The biaxial strain in the (001) plane at which Ta3N5 (Imm2) reaches the wanted density

For Ta3N5 (Imm2), we want a density of 12.0 g/cm³ (within 0.1 g/cm³) and ask which biaxial strain in the (001) plane gives it. Calculations with PET-OMAD-S+D3(BJ) in UPET were used to find out. The runs were limited to -3, -1.5, 0, +1.5 and +3 %, so no other settings were available to us.

At −1.5 %, the result is 11.7 g/cm³. So far the value is too low. We know that stretching a crystal usually lowers its density, so the next step was −3 %, which gave 12.0 g/cm³. This is close enough to 12.0 g/cm³, and we are done after two runs.